# Progress on adjusting pressure to bring the lattice parameter b of LuNbSe6 (Pm) to a target value

For LuNbSe6 (Pm), the task is to tune the pressure until the lattice parameter b is 3.5113 Å, within 0.0040 Å. Each setting is calculated with PBE+D3(BJ) in VASP 6.6.1. We can run the calculation at 0, 1, 2, 3 and 4 GPa, but not at settings between these values.

The first run, at 0 GPa, gives 3.5708 Å.

Our current value was too high. Physics helps here: pressure usually shortens the lattice parameters. That fixes the side of the next setting, 2 GPa, and the run there gave 3.5299 Å.

A linear estimate from the two most recent runs gives about 2.9 GPa. The nearest available setting is 3 GPa, which yields 3.5104 Å.

The target is met at 3 GPa with 3.5104 Å. In total the search needed three runs.